Question: which of 9 crystals that contain cobalt has a density of 5.11 g/cm³, within 0.20 g/cm³? We calculate the density with r2SCAN in the unnamed plane-wave code, one candidate at a time. The mean atomic mass is known for all candidates. Here it is:

| candidate | structure | mean atomic mass (u) |
|---|---|---|
| NbCo3Ru3Mo | Pm | 83.61 |
| Co5Pd3Si8 | Cm | 52.41 |
| Co3Pd2PtO6 | C2/m | 56.73 |
| CrGaCo2 | Heusler | 59.90 |
| CoNi2Si6 | Immm | 38.31 |
| Al3CoRhRu | Amm2 | 57.31 |
| MgCo6Si2Ge4 | P-6m2 | 55.74 |
| TaCo5 | C2/m | 79.27 |
| Nb3CoNi4Si4 | Pm | 57.06 |

For crystals that contain cobalt, earlier results point one way: a higher mean atomic mass mostly comes with a higher density. The choice of candidate follows this. Starting with MgCo6Si2Ge4, we get a density of 7.48 g/cm³. Too high. So next a crystal with a lower mean atomic mass: CoNi2Si6, whose mean atomic mass is 38.31 u. It gives 5.01 g/cm³. That matches the target of 5.11 g/cm³, so this crystal is the one, found after two runs.